### Screening crystals of space group P4mm that contain iridium for a given density

Among 11 crystals of space group P4mm that contain iridium, the search looks for a density of 16.371 g/cm³, allowing 0.200 g/cm³. Each candidate is calculated separately with PET-OMat-S in UPET 0.3.1. The following table gives the mean atomic mass of each candidate, known before the search.

```
candidate   mean atomic mass (u)
TiNiIrRu                   100.0
Al3NiPtIr                   87.8
NiPtIr3Si5                  97.1
Al3CoPtIr                   87.9
CdCoIrSi                    97.9
AlCuIrRu                    96.0
CoIr                       125.6
Al4CoCu2Ir                  60.8
PtIrSiGe                   122.0
TiCuIrW                    121.9
Al3CoNiIr                   65.1
```

The choice of the next candidate follows a trend from earlier results for crystals of space group P4mm that contain iridium: where the mean atomic mass is higher, the density is mostly higher as well. For TiNiIrRu, the first candidate, the density is 12.015 g/cm³. This is too low, so the next candidate has a higher mean atomic mass: CoIr, with 125.6 u. It gives 16.313 g/cm³. The search ends with this crystal.